We determine the biaxial strain in the (001) plane at which the mean nearest-neighbour distance of ZrVW (Imma) reaches 2.747 Å to within 0.002 Å, using PBEsol calculations in VASP 6.6.1. The settings considered here are limited to -1.5, -1, -0.5 and 0 %.

The search begins at 0 %, where the value is 2.768 Å. The present value is too high. Because stretching a crystal usually moves its atoms apart, the appropriate next setting is -1 %, and this yields 2.748 Å. The target is reproduced within the tolerance, and the search terminates at this point.